# Finding the biaxial strain in the (0001) plane that gives IrSe2 (CdI2 type) a chosen Fermi velocity

Using LDA in Elk, we vary the biaxial strain in the (0001) plane for IrSe2 (CdI2 type) until its Fermi velocity comes to 4.62 ×10⁵ m/s, within 0.03 ×10⁵ m/s. We took the structures as relaxed with PBE+D3(BJ) and did not relax them again. Keep in mind that runs can be done only at -1.2, 0, +1.2 and +2.4 %.

The first run, at 0 %, gives 4.42 ×10⁵ m/s. This is too low, and one run does not tell us which way to go. A second run at +1.2 % gives 4.23 ×10⁵ m/s. From the last two runs, a linear estimate places the target at about −1.3 %. At −1.2 %, the nearest available setting, we obtain 4.61 ×10⁵ m/s. This result is close enough to 4.62 ×10⁵ m/s, so we stop here.